Among 11 crystals of space group P6/mmm, I searched for one with a shear modulus of 139 GPa, within 9 GPa. The calculations used PBEsol in GPAW, one candidate per run. Each candidate's volume per atom is known from earlier calculations, as follows:

```
candidate  volume per atom (Å³)
NaZn2                     17.92
HfB2                       9.79
LiGa2                     16.67
Li2Zn                     14.87
SrGa2                     25.32
BaSi2                     24.34
WO3                       14.99
FeB2                       7.11
Ti                        16.45
VB2                        7.72
Li2Pt                     13.45
```

I went by a trend seen in earlier results for crystals of space group P6/mmm. Those with a larger volume per atom mostly have a lower shear modulus.

The search began with WO3. That gives 116 GPa. That is too low. So the next candidate has a smaller volume per atom: Li2Pt, at 13.45 Å³. It gives 32 GPa. With Li2Pt, the rule of thumb failed. Other factors besides volume per atom matter here. Since the result is below the target, a crystal with a smaller volume per atom comes next. FeB2, at 7.11 Å³, gives 142 GPa. That matches the target of 139 GPa. The search ends with this crystal, after three runs.